The question addressed here is which pressure brings the volume per atom of GaInSb2 (P3m1) to 28.464 Å³, to within 0.200 Å³, and it is answered by a series of PBEsol calculations with VASP. Only the settings 0, 1.5, 3, 4.5 and 6 GPa are admissible in the runs, which means that the search proceeds over these values alone.

At 0 GPa, the starting point of the search, the result is 31.569 Å³. As the current result is too high and pressure lowers the volume per atom, the search continues on the side this indicates, with 1.5 GPa. That run gives 30.623 Å³. Fitting a straight line to the last two results suggests a setting of about 4.9 GPa. The run at 4.5 GPa, which is closest to this estimate, gives 29.112 Å³. Drawing a straight line through the two most recent results, we estimate that the target is reached near 5.8 GPa. We therefore run at 6 GPa, the closest available setting, and obtain 28.491 Å³. Since this falls inside the tolerance, the search ends, after four runs in total.